**Crystals that contain indium: search by volume per atom**

Among 14 crystals that contain indium, a crystal is sought whose volume per atom is 12.45 Å³ ± 0.70 Å³. Candidates are calculated one by one with r2SCAN+D3(BJ)-ATM in the unnamed code. The mean atomic mass of each candidate is already known and is listed below.

| candidate | structure | mean atomic mass (u) |
|---|---|---|
| Ga4In4BiSb3As4 | R3m | 100.8 |
| GaInSb2 | Pmn2_1 | 107.0 |
| LiIn3 | Cu3Au type | 87.8 |
| InTe | P6_3/mmc | 121.2 |
| In7AsP6 | Cm | 76.0 |
| In3AsP2 | Imm2 | 80.2 |
| Ga5In3Te2Se2S4 | P3m1 | 77.2 |
| In6Sb2As3P | Cm | 99.0 |
| Al2In2SbAsP2 | Pmm2 | 67.8 |
| In2SeS | P-6m2 | 85.2 |
| Ga3InAsP3 | Amm2 | 61.5 |
| Sc3Al3Ga2In3BN12 | P3 | 36.6 |
| AlIn2N3 | Cm | 49.8 |
| GaInGe2Te6 | P312 | 109.5 |

In earlier results for crystals that contain indium, the volume per atom mostly rises with the mean atomic mass: a higher mean atomic mass goes with a larger volume per atom. The candidates are chosen accordingly. Run 1: LiIn3, 22.42 Å³. The value is above the target, which calls for a lower mean atomic mass. AlIn2N3, at 49.8 u, gives 13.57 Å³. From a straight line through the two latest results, the mean atomic mass sought is about 45.0 u, so Sc3Al3Ga2In3BN12, whose mean atomic mass of 36.6 u is nearest among those remaining, is calculated next. It gives 12.19 Å³. With this result the crystal matches the target of 12.45 Å³ within the tolerance, and the search stops.